For Al3Ag2 (P-3m1), we look for the share of Ag replaced by Ni that gives a volume per atom of 15.4 Å³ within 0.2 Å³. The volume per atom is calculated with PBEsol, using the unnamed plane-wave code. Runs can be done at 0, 25, 50, 75 and 100 %, and at no other setting.

Starting at 0 %, the calculation gives 17.5 Å³. The result of the first run, made at the edge of the range of settings, was above the target. This leaves settings on one side only. Of these, 50 % is run next, with the result 15.3 Å³.

No further runs are needed, because this value is within the tolerance. In total, the search took two runs. Interpolated between the runs, the setting that gives exactly 15.4 Å³ is about 47.7 %.